### Tuning the density of CoCu3 (Pmmm) by biaxial strain in the (001) plane

Aim: the biaxial strain in the (001) plane that brings the density of CoCu3 (Pmmm) to 9.33 g/cm³, within 0.02 g/cm³. Method: PBEsol in VASP. My calculations are restricted to the settings 0, +1, +2 and +3 %, so I cannot evaluate any value in between.

I begin with a run at +2 % and obtain 9.09 g/cm³.
The result so far is too low. Since stretching a crystal usually lowers its density, I move to +1 %, which gives 9.21 g/cm³.
I estimate the target at about 0.0 % with a straight line through the previous two runs. Running at 0 %, the nearest setting, I obtain 9.32 g/cm³.
This is within the tolerance, so I stop here.